I am looking for a crystal among 10 films that contain magnesium whose ionisation energy is 4.61 eV, within 0.05 eV. Each candidate is calculated in turn with PBE in VASP.

The band gap of each candidate is known from earlier calculations and is listed below.

```
candidate           crystal structure    film  band gap (eV)
Sr2MgWO6(100)                    I4/m   8.4 Å            1.9
MgF2(001)                      rutile  10.8 Å            6.0
MgH2(100)                      rutile   6.8 Å            3.2
MgTe(10-10)                 NiAs type   7.3 Å            1.5
MgPb2Te2Se(110)                  I4mm   9.4 Å            0.7
Mg4Te3Se(010)                      Cm   6.8 Å            2.6
Mg2Cd2TeSe3(11-20)               P3m1  11.0 Å            1.7
Mg2ZnO3(010)                     Immm   8.5 Å            2.4
MgZnSe2(11-20)                    R3m  12.4 Å            2.0
MgZnO2(110)                    P4/mmm   8.6 Å            1.2
```

The choice is guided by earlier results for films that contain magnesium. In these, crystals with a larger band gap mostly also have a higher ionisation energy. First candidate: MgH2(100), with an ionisation energy of 5.96 eV. Since the value is too high, a smaller band gap is needed. MgZnO2(110) has 1.2 eV and gives 4.60 eV. That matches the target of 4.61 eV, and the search stops after two runs.